Using GPAW with PBEsol, we search for the share of Lu replaced by Sc at which the density of LuMg (CsCl type) equals 4.11 g/cm³, allowing 0.20 g/cm³. Runs can be performed at 0, 33.3, 66.7 and 100 %, but not at any intermediate setting.

Starting at 100 %, we obtain 2.55 g/cm³. A value that is too low at an end setting leaves only one direction open. Moving that way, we try 33.3 % next and find 5.38 g/cm³.

A linear estimate from the last two results points to about 63 %, so we run at 66.7 % and obtain 4.01 g/cm³. That result meets the target of 4.11 g/cm³ within the tolerance, and we stop after three runs.